Using VASP with HSE06, we search for the strain along [0001] under uniaxial stress that gives Te (P3_121) a density of 5.802 g/cm³, accepting any result within 0.005 g/cm³ of this value. Within the present set of calculations, the setting can take only the values -1.2, 0, +1.2 and +2.4 %, and values in between are not accessible.

Starting at +1.2 %, we obtain 5.877 g/cm³. Since the value is too high and a single point cannot indicate which way to proceed, a second run at 0 % follows. It gives 5.837 g/cm³. From a straight line through the last two points, the target should lie at about -1.1 %. The closest setting that can be used is -1.2 %, which yields 5.802 g/cm³. The target of 5.802 g/cm³ is thus met within the tolerance, which concludes the search.